Which of 14 crystals that contain indium has a minimum direct gap of 1.187 eV, within 0.040 eV? Calculations with optB88-vdW in SIESTA 5.4.2 are run for one candidate at a time. The atomic positions and cell shapes had been optimised with PBE+D3(BJ) in advance.

The table below lists the candidates together with their mean atomic mass, which is already known.

```
candidate    structure  mean atomic mass (u)
InB7N8            Cmm2                  18.9
InBiTeSe2          R3m                 121.9
In3Se2S             Cm                  89.1
In4TeSeS2         P3m1                  91.2
GaInSeS            R3m                  73.9
In8Te2Se3S3       P3m1                  94.2
In2SeS             R3m                  85.2
Ga3InS4           P3m1                  56.5
Ga3InSe4          P3m1                  80.0
In2SeS              Cm                  85.2
GaInSe2            R3m                  85.6
GaInSe2         P6_3mc                  85.6
GaInSeS           P3m1                  73.9
GaInTeSe          P3m1                  97.8
```

In crystals that contain indium, the minimum direct gap and the mean atomic mass have mostly varied in opposite directions in earlier results. The search relies on this tendency when choosing candidates.

First, In2SeS (Cm) is examined. Its minimum direct gap is 0.465 eV.

The target lies above this value. The next crystal should have a lower mean atomic mass, and Ga3InS4, at 56.5 u, is chosen. Its result is 1.163 eV.

This is the crystal that was looked for. No further candidate needs to be examined.